### Finding a target maximum zone-centre phonon frequency without LO shift among crystals of space group Cm

I am searching 15 crystals of space group Cm for a maximum zone-centre phonon frequency without LO shift of 667.1 cm⁻¹, within 20.0 cm⁻¹, calculating one candidate at a time with PET-MAD-S 1.6 in UPET.

Here is the bulk modulus of each candidate, as known from earlier work:

```
candidate     bulk modulus (GPa)
Cd4TeSe2S                   47.0
ZrSnSe2S2                   39.6
VWN                        287.5
Hg10TeSe8S                  45.4
Ga2SnPbAs2P2                60.9
TaNb2C3                    230.0
TaNb5Bi6                   122.7
NbMoAs4                    119.4
AlInBAs3                    76.2
Si4Ge4PbC                   82.8
Zr4HfV2N7                  224.5
Si2Ge3Pb5                   46.5
Ge4Te3Se                    30.7
Ti2VMoN4                   284.5
Si3Ge5C2                   106.0
```

From what I have seen before for crystals of space group Cm, the bulk modulus and the maximum zone-centre phonon frequency without LO shift tend to rise together. I pick candidates on that basis. Starting with Cd4TeSe2S, I get a maximum zone-centre phonon frequency without LO shift of 258.3 cm⁻¹. Too low. I moved to TaNb2C3, whose bulk modulus is higher (230.0 GPa), and got 571.8 cm⁻¹. A straight line through the last two results puts the target at a bulk modulus of about 285.6 GPa. Among those left, Ti2VMoN4 comes nearest (284.5 GPa), and it gives 645.0 cm⁻¹. The result is below the target, so I picked VWN, with a higher bulk modulus of 287.5 GPa. Result: 680.1 cm⁻¹. Good enough: this crystal meets the target, and it took four runs.